Task: find the biaxial strain in the (001) plane at which Si3Ge5Sn2 (Imm2) has a volume per atom of 25.24 Å³ (tolerance 0.04 Å³). Calculations are run with GFN1-xTB in tblite. Calculations can be carried out at -2, -1, 0, +1 and +2 % and at no other settings.

Run 1, at 0 %: 24.84 Å³. Result so far: too low. It is known that stretching a crystal usually gives it more volume. Accordingly, +1 % was run next and gave 25.06 Å³. The last two runs, joined by a straight line, put the target near +1.8 %. At +2 %, the nearest available setting, 25.27 Å³ is obtained. The result lies within the tolerance of the target, so the search was ended after three runs.